The electronic permittivity of crystals of space group P4/nmm and the search for a wanted value

Among 14 crystals of space group P4/nmm, the task is to identify a crystal whose electronic permittivity equals 7.451 within 0.200. Each candidate in turn is calculated with PBE in Quantum ESPRESSO.

For each candidate, the minimum direct gap is already known from earlier calculations. These values are listed below.

| candidate | minimum direct gap (eV) |
|---|---|
| PbBrCl | 2.879 |
| CsNaTe | 2.054 |
| CsNaSe | 2.128 |
| LaCuSeO | 1.495 |
| CaClF | 5.681 |
| LaClO | 4.096 |
| LaAgSO | 1.336 |
| CaHCl | 3.910 |
| BaIF | 4.079 |
| BaBrCl | 4.407 |
| BaClF | 5.466 |
| SrHCl | 4.043 |
| BaBrF | 4.869 |
| YClO | 5.134 |

Earlier results for crystals of space group P4/nmm indicate that a larger minimum direct gap mostly goes together with a lower electronic permittivity. The choice of candidates was based on this.

Starting with LaCuSeO, the calculated electronic permittivity is 8.140. This is too high, so a crystal with a larger minimum direct gap is tried next: CsNaSe, whose minimum direct gap is 2.128 eV. It gives 4.109. This is too low, so a crystal with a smaller minimum direct gap is tried next: CsNaTe, whose minimum direct gap is 2.054 eV. It gives 4.328. After three runs, the search stops here. The minimum direct gap of the wanted crystal should lie between 1.495 eV and 2.054 eV, as follows from the results gathered so far and from the rule used to guide the search. No untried candidate has a minimum direct gap in this range, and the nearest value found was 8.140 for LaCuSeO.